## Finding the right strain along [001] under uniaxial stress for a chosen minimum direct gap in GeS (Pnma)

The question here is which strain along [001] under uniaxial stress brings the minimum direct gap of GeS (Pnma) to 1.05 eV, within 0.01 eV. We answer it with LDA calculations in FLEUR. Before these calculations, the structures had been relaxed with rev-vdW-DF2. The choice is limited to the settings that can actually be calculated, namely -2, -1, 0, +1 and +2 %.

To begin with, a run at 0 % gives 1.08 eV.

The value is above the target, and it is not yet clear which way the setting should change. At -1 % the result is 1.07 eV.

A linear estimate from the last two runs points to about -3.0 %. The nearest setting we can use is -2 %, and it gives 1.05 eV.

With this result inside the tolerance, the search is complete after three runs.

For reference, here are all the runs, in the order they were carried out.

| strain (%) | minimum direct gap (eV) |
|---|---|
| 0 | 1.08 |
| -1 | 1.07 |
| -2 | 1.05 |